For WO3 (ReO3 type), the biaxial strain in the (111) plane giving a mean nearest-neighbour distance of 1.904 Å (within 0.001 Å) is determined by a series of r2SCAN runs in the unnamed plane-wave code. No settings other than 0, +1.2, +2.4 and +3.6 % were considered in the runs.

The search is started at 0 %, which gives 1.898 Å.

It is known that stretching a crystal usually moves its atoms apart. As the current value is too low, +2.4 % is run next and gives 1.912 Å.

A straight line through the last two runs reaches the target at about +1.0 %. The nearest available setting, +1.2 %, gives 1.905 Å.

This is within the tolerance, and the search is ended.